### Finding the biaxial strain in the (0001) plane that gives Cd4Te2SeS (P3m1) its target volume per atom

This memo tracks a search: for Cd4Te2SeS (P3m1), what biaxial strain in the (0001) plane brings the volume per atom to 32.22 Å³ within 0.06 Å³? Each run uses MACE-MPA-0 in MACE. Keep in mind that the calculations can only be done at -1.5, -0.75, 0, +0.75 and +1.5 %.

Our first run is at +1.5 %. It comes out at 33.14 Å³. So far the result is too high. We know that stretching a crystal usually gives it more volume, so that points to 0 % as the next setting. It gives 32.53 Å³.

A straight line through the last two runs reaches the target at about -0.76 %. The nearest available setting is -0.75 %, which gives 32.23 Å³. That is inside the tolerance, so the search stops here after three runs.